This search goes through 10 crystals of two elements looking for a Debye temperature of 334 K, within 10 K. We run SevenNet-0 in SevenNet on one candidate at a time.

The table below collects the mean nearest-neighbour distance of each candidate, taken from earlier calculations.

| candidate | structure | mean nearest-neighbour distance (Å) |
|---|---|---|
| Fe2Ru | Fmmm | 2.395 |
| SnO2 | rutile | 2.092 |
| MgSn3 | Cmmm | 3.297 |
| MgB2 | P6/mmm | 2.018 |
| FeSb3 | Im-3 | 2.539 |
| Hf2V | P-6m2 | 2.829 |
| CdSe | zinc blende | 2.690 |
| Al2Au | antifluorite | 2.626 |
| SnS | rock salt | 2.925 |
| Nb2C | CdI2 type | 2.202 |

Among crystals of two elements, a larger mean nearest-neighbour distance has mostly gone with a lower Debye temperature in earlier results, so that is our guide here.

Starting with Nb2C, we get a Debye temperature of 388 K. The value is too high, so we went for Fe2Ru, which has a larger mean nearest-neighbour distance of 2.395 Å. It gives 335 K. This crystal meets the target of 334 K, which completes the search.